The objective was a Young's modulus of 93.9 GPa, within 8.0 GPa, from one of 9 crystals of two elements. Candidates were calculated one after another in GPAW 26.7.0 with PBE.

Earlier calculations had given the following values of mean nearest-neighbour distance for the candidates.

```
candidate             mean nearest-neighbour distance (Å)
TaFe3 (Fm-3m)                                        2.56
InS (Pnnm)                                           2.54
Mg2Ge (antifluorite)                                 2.78
Ni3Ge (Cu3Au type)                                   2.53
Hg2Sn (antifluorite)                                 3.07
LaS (rock salt)                                      2.94
AlN (zinc blende)                                    1.91
Na3Sb (P6_3/mmc)                                     3.13
CdO (rock salt)                                      2.38
```

Among crystals of two elements, earlier data showed mean nearest-neighbour distance and Young's modulus mostly moving in opposite directions: a larger mean nearest-neighbour distance usually meant a lower Young's modulus. Candidates were picked accordingly.

1. Run one was done for Hg2Sn and gave 4.7 GPa.
2. Since the value fell short of the target, Mg2Ge was chosen for its smaller mean nearest-neighbour distance of 2.78 Å. The result was 97.8 GPa.

The result met the target of 93.9 GPa within the tolerance, so this was the crystal being sought.